The aim of this part of the work was to locate the share of P replaced by As for which the maximum zone-centre vibration frequency of AlP (zinc blende) equals 378 cm⁻¹ within a tolerance of 3 cm⁻¹. The calculations were carried out with PBE in VASP. Since runs are possible only at 0, 25, 50, 75 and 100 %, the answer is restricted to these values.

An initial calculation at 25 % yields 415 cm⁻¹. The value is above the target, but a single point cannot reveal which way to move, so a further calculation at 50 % was performed. It gives 403 cm⁻¹. The last step moved the value in the right direction but not far enough, so we continued to 75 %, which gives 385 cm⁻¹. The direction of the last step was correct, but its size was insufficient. A run further along, at 100 %, gives 376 cm⁻¹. The result is thus within the tolerance, and the search concluded after four runs in total.